Which of 9 point defects in crystals that contain scandium has a maximum gap near the Fermi level of 1.5 eV, within 0.1 eV? To find out, the maximum gap near the Fermi level is calculated with r2SCAN in VASP for one candidate at a time. The table below lists the change in volume per atom of each candidate, as known from earlier calculations.

| candidate | crystal structure | defect | change in volume (%) |
|---|---|---|---|
| ScAlGa2O6 | R3 | Hf-doped, cell of 40 atoms | 1.7 |
| Sc2SeO2 | I4/mmm | I-doped, cell of 25 atoms | 2.1 |
| Sc2InN3 | Immm | 10% Zr | 0.5 |
| YSc2InN4 | I-4m2 | Sn-doped, cell of 32 atoms | 0.3 |
| Sc2GaInO6 | R3 | Pb-doped, cell of 40 atoms | 3.3 |
| Sc3AlN4 | R-3m | Ge-doped, cell of 32 atoms | 0.1 |
| ScIn3O6 | R3 | Ca-doped, cell of 40 atoms | 1.6 |
| YSc4InN6 | Cm | Hf-doped, cell of 24 atoms | -0.2 |
| ScAlInN3 | P3m1 | Hg-doped, cell of 36 atoms | 0.5 |

To guide the choice, we rely on earlier results for point defects in crystals that contain scandium: in these, a larger change in volume per atom is mostly found together with a larger maximum gap near the Fermi level. For Sn-doped YSc2InN4, the first candidate, the calculation yields 0.9 eV. Since the value is too low, we choose Sc2InN3 with 10% Zr, which has a larger change in volume per atom of 0.5 %. The calculation yields 1.5 eV. Since the result falls within the tolerance, the search ends with this crystal.